## Crystals that contain platinum: search for a given net spin moment per atom

The question was which of 11 crystals that contain platinum has a net spin moment per atom of 0.77 μB, within 0.04 μB. We calculated the net spin moment per atom for one candidate at a time with LAK in VASP. The density of states near the Fermi level of each candidate was already known from earlier calculations and is listed below.

```
candidate              DOS within 0.2 eV of the Fermi level (states/eV per atom)
Fe3Ni2Pt (P4/mmm)                                                            0.7
Fe3Co2Pt (P4/mmm)                                                            0.5
Fe2PtSn (F-43m)                                                              0.4
Ni3Pt (Cu3Au type)                                                           1.1
AlCoPt (half-Heusler)                                                        1.2
FePt3 (Cu3Au type)                                                           0.5
NbCo2Pt (Heusler)                                                            0.7
CoNi2Pt (C2/m)                                                               0.8
Ni3Pt (P2/m)                                                                 0.8
Fe3Pd2Pt (P4/mmm)                                                            0.6
FeNi2Pt (C2/m)                                                               0.9
```

Earlier results had shown that, for crystals that contain platinum, the density of states near the Fermi level and net spin moment per atom mostly move in opposite directions, a higher density of states near the Fermi level going with a smaller net spin moment per atom. This informed the choice.

The search began with Fe3Co2Pt. Its net spin moment per atom was 2.22 μB.

The value was above the target. We moved to a higher density of states near the Fermi level and took AlCoPt (1.2 states/eV per atom), which gave 0.75 μB.

So this was the crystal in question, found after two runs.